**Target density among crystals that contain silver**

This search goes through 12 crystals that contain silver to find a density of 6.96 g/cm³ within 0.30 g/cm³. The calculations use PBEsol in VASP 6.6.1, one candidate at a time.

The mean atomic mass is available for all candidates and appears in the following table.

| candidate | structure | mean atomic mass (u) |
|---|---|---|
| CdAgO2 | R-3m | 63.1 |
| AgW3 | R-3m | 164.8 |
| Ag2Se | I4/mmm | 98.2 |
| Zn3Ag3Au2 | P4mm | 114.2 |
| In3AgP2Te2 | P-4m2 | 96.2 |
| AgBiSe2 | I4_1/amd | 118.7 |
| CuAgBr2 | P-4m2 | 82.8 |
| NaAg | CsCl type | 65.4 |
| AgBiTeO | P4/nmm | 115.1 |
| Rb2InAgBr5Cl | I4mm | 82.9 |
| Ag3Pt | I4/mmm | 129.7 |
| Mg5Ag3 | Amm2 | 55.6 |

Earlier results for crystals that contain silver show that those with a higher mean atomic mass mostly have a higher density. This guides the choice among the candidates. The first candidate is NaAg, with a density of 5.10 g/cm³. Too low a result calls for a higher mean atomic mass. The candidate CuAgBr2, at 82.8 u, gives 5.49 g/cm³. The result is below the target. A higher mean atomic mass is chosen next: In3AgP2Te2, with 96.2 u, which gives 5.51 g/cm³. This result is too low, so the next candidate should have a higher mean atomic mass. It is AgBiTeO, with a mean atomic mass of 115.1 u, and gives 9.31 g/cm³. A straight line through the last two results puts the target at a mean atomic mass of about 103.4 u. Of the remaining candidates, Ag2Se comes nearest, with 98.2 u. It gives 7.86 g/cm³. By the search rule and the results so far, the wanted crystal should have a mean atomic mass from 96.2 u to 98.2 u. Among the untried candidates, none has a mean atomic mass in this range. The search therefore ends here. The closest result is 7.86 g/cm³, obtained for Ag2Se.